Among 9 crystals that contain vanadium, one with a Fermi velocity of 5.13 ×10⁵ m/s is sought. The tolerance is 0.09 ×10⁵ m/s. Candidates are calculated one after the other with revTPSS in VASP. For all candidates, the mean atomic mass is known in advance. The values follow.

| candidate | structure | mean atomic mass (u) |
|---|---|---|
| HfVSiC | R3m | 67.4 |
| NbVN2 | P4/mmm | 43.0 |
| TaVC | P3m1 | 81.3 |
| TiVCN | R3m | 31.2 |
| VMoN2 | P-3m1 | 43.7 |
| VGe2Sb | R3m | 79.5 |
| NbVC2 | P4/mmm | 42.0 |
| VRu | CsCl type | 76.0 |
| VWC2 | Pmm2 | 64.7 |

Earlier results cover crystals that contain vanadium. In them, a lower Fermi velocity usually accompanies a higher mean atomic mass. That trend guides which candidate comes next. First candidate: TaVC. The calculation gives 2.70 ×10⁵ m/s. That is too low. The next candidate has a lower mean atomic mass. It is NbVC2, with a mean atomic mass of 42.0 u. It gives 5.18 ×10⁵ m/s. It matches the target of 5.13 ×10⁵ m/s. The search stops after two runs.